Value of biaxial strain in the (0001) plane giving a required minimum direct gap for TiSiC2 (P3m1)

For TiSiC2 (P3m1), the biaxial strain in the (0001) plane is varied until the minimum direct gap is 0.62 eV within 0.01 eV. All runs use LDA in VASP 6.6.1. Geometries come from a prior relaxation with PBEsol. Runs are possible only at the following settings: -0.8, 0, +0.8 and +1.6 %.

At +1.6 % the result is 0.77 eV. The result of the first run, made at an end of the range, is too high. Only settings on one side are left, and 0 % comes next, giving 0.68 eV. The last two runs, joined by a straight line, put the target at about -1.07 %. The run at -0.8 %, nearest available, gives 0.62 eV. The result is within the tolerance, and the search stops.